### Screening of crystals of space group P-3m1 for a target maximum zone-centre phonon frequency without LO shift

Among 11 crystals of space group P-3m1, one with a maximum zone-centre phonon frequency without LO shift of 234.91 cm⁻¹ (tolerance 20.00 cm⁻¹) is sought. Each candidate is calculated in turn at the PET-MAD-S 1.6 level in UPET.

Values of bulk modulus for each candidate, from earlier calculations, are listed below.

\begin{tabular}{lr}
\hline
candidate & bulk modulus (GPa) \\
\hline
Mg3Pd2 & 69.5 \\
Ge2SnTe2Se & 46.6 \\
Lu2ScAl9 & 76.2 \\
WMo2S9 & 104.9 \\
Ta5VC6 & 250.1 \\
Nb3Mo3C2N4 & 278.9 \\
InAuSn2 & 44.7 \\
Cd2PbSe2S & 62.8 \\
Mg2PbSe3 & 58.5 \\
Pb3SeS2 & 53.3 \\
K2AgI3 & 17.2 \\
\hline
\end{tabular}

Among crystals of space group P-3m1, a higher bulk modulus has mostly been found together with a higher maximum zone-centre phonon frequency without LO shift in earlier results. This trend is used to select candidates.

1. For K2AgI3, the first candidate, the calculated maximum zone-centre phonon frequency without LO shift is 146.19 cm⁻¹.
2. Too low. Moving to a higher bulk modulus, the next run is Mg2PbSe3 (bulk modulus 58.5 GPa), with a result of 307.63 cm⁻¹.
3. A straight line through the last two results puts the target at a bulk modulus of about 39.9 GPa. Of the remaining candidates, InAuSn2 comes nearest (44.7 GPa), and it gives 137.92 cm⁻¹.
4. The result falls short of the target. The next candidate has a higher bulk modulus: Pb3SeS2 (53.3 GPa), which gives 224.35 cm⁻¹.

With this result the target of 234.91 cm⁻¹ is met. This is the crystal sought.